The task is to find, among 15 crystals of space group Pm that contain phosphorus, a crystal with a maximum zone-centre phonon frequency without LO shift of 543 cm⁻¹, give or take 20 cm⁻¹. Calculations with PET-MAD-S 1.6, carried out in UPET, are made for one candidate after another.

From earlier calculations, we know the mean nearest-neighbour distance of each candidate. The values are collected in the table below.

```
candidate,mean nearest-neighbour distance (Å)
Ga4In2As5P,2.45
Ga4Sb2AsP,2.46
Si3GeSn2P8,2.30
In8Sb3P5,2.60
Al6Sb3As2P,2.50
Ta4Nb4As3P5,2.54
Al4PN3,1.95
Ru3Mo3P2,2.43
Ga8Sb2As3P3,2.42
Al7GaP8,2.37
AlIn5As4P2,2.55
Ga4SbAs2P,2.44
In4SbAs2P,2.63
Al4SbAs2P,2.45
B8PN7,1.58
```

Since earlier results for crystals of space group Pm that contain phosphorus show that a larger mean nearest-neighbour distance mostly goes with a lower maximum zone-centre phonon frequency without LO shift, the mean nearest-neighbour distance of each candidate serves as a guide in choosing which one to try.

1. For the first candidate, Al6Sb3As2P, the maximum zone-centre phonon frequency without LO shift is found to be 391 cm⁻¹.
2. That result is too low, so a crystal with a smaller mean nearest-neighbour distance comes next: Si3GeSn2P8, whose mean nearest-neighbour distance is 2.30 Å. It gives 531 cm⁻¹.

Because this result meets the target of 543 cm⁻¹ within the tolerance, this crystal is the one the search was after.